Question: what pressure gives TiAl (P4/mmm) a c-axis Drude plasma energy of 4.61 eV, within 0.01 eV? The runs below use PBEsol as implemented in the unnamed plane-wave code. Available settings: 0, 2, 4, 6 and 8 GPa. Calculations at other settings are not possible.

At 0 GPa, the result is 4.56 eV. My first run used the setting at one end of the range, and its result came out too low. That leaves only settings on one side, so I ran 4 GPa next, which gives 4.69 eV. A straight line through the last two runs reaches the target at about 1.5 GPa. The nearest available setting is 2 GPa, which gives 4.61 eV. The value is close enough to 4.61 eV, so I end the search after three runs.